**Selection by band gap within crystals that contain tin**

Among 11 crystals that contain tin, a crystal is sought whose band gap lies within 0.1 eV of 1.0 eV. The band gap is obtained candidate by candidate from LDA calculations in ABINIT. Prior to these calculations, the crystal structures had been relaxed with r2SCAN.

Each candidate's mean atomic mass, known beforehand, is given in the following table.

```json
[
  {"candidate": "Li2SnN2", "structure": "P-3m1", "mean atomic mass (u)": 32.12},
  {"candidate": "RbSn2P3O12", "structure": "R-3", "mean atomic mass (u)": 33.77},
  {"candidate": "SiGe2SnO8", "structure": "C2/c", "mean atomic mass (u)": 35.00},
  {"candidate": "SrGaSnH", "structure": "P3m1", "mean atomic mass (u)": 69.27},
  {"candidate": "TaSn2B", "structure": "P3m1", "mean atomic mass (u)": 107.29},
  {"candidate": "Zr3Sn3N8", "structure": "R3", "mean atomic mass (u)": 52.99},
  {"candidate": "SrSnO3", "structure": "Imma", "mean atomic mass (u)": 50.87},
  {"candidate": "SnO", "structure": "rock salt", "mean atomic mass (u)": 67.35},
  {"candidate": "Mg4SiSnO8", "structure": "F-43m", "mean atomic mass (u)": 26.57},
  {"candidate": "CaSnO3", "structure": "R-3", "mean atomic mass (u)": 41.36},
  {"candidate": "SiGeSn2Se4S4", "structure": "C2", "mean atomic mass (u)": 65.19}
]
```

Within crystals that contain tin, earlier results suggest that the band gap is mostly smaller where the mean atomic mass is higher. The candidates are chosen with this in mind. The first candidate is SrGaSnH, whose band gap comes out as 0.4 eV. Since the value falls short of the target, the next candidate was chosen with a lower mean atomic mass. This is Zr3Sn3N8, at 52.99 u, and the result was 1.0 eV. As this agrees with the target of 1.0 eV, the crystal in question is the one sought, found after two runs.